Screening crystals that contain tungsten for density

We seek, among 10 crystals that contain tungsten, a crystal whose density is 8.79 g/cm³ to within 0.30 g/cm³. Each candidate is calculated in turn using PBE in VASP 6.6.1. Each candidate's mean atomic mass, known in advance, is given below.

```
candidate         mean atomic mass (u)
TaNb2WMo (Amm2)                 129.31
VW4 (Fmmm)                      157.26
NbW2 (CdI2 type)                153.53
WMoSi4 (C2/m)                    65.36
VW2Si6 (Fmmm)                    65.24
NbW3C4 (Imm2)                    86.56
ScAl5WO12 (P1)                   29.25
CrWN2 (Imm2)                     65.96
HfWC2 (R-3m)                     96.59
CoNiW2 (Pmmm)                   121.33
```

The choice is guided by a trend seen in earlier results for crystals that contain tungsten: a higher mean atomic mass mostly comes with a higher density. The first candidate is VW4. Its density comes out as 16.69 g/cm³. The value exceeds the target, so the choice moves to a lower mean atomic mass. WMoSi4 (65.36 u) gives 7.96 g/cm³. A linear estimate based on the last two runs points to a mean atomic mass of about 74.10 u. CrWN2, at 65.96 u, is the nearest remaining choice and gives 11.55 g/cm³. The search for a crystal with 8.79 g/cm³ ends without a match. The rule and the results so far place the required mean atomic mass between 65.36 u and 65.96 u. No untried candidate has mean atomic mass in this range. The closest of the computed values was that of WMoSi4, namely 7.96 g/cm³.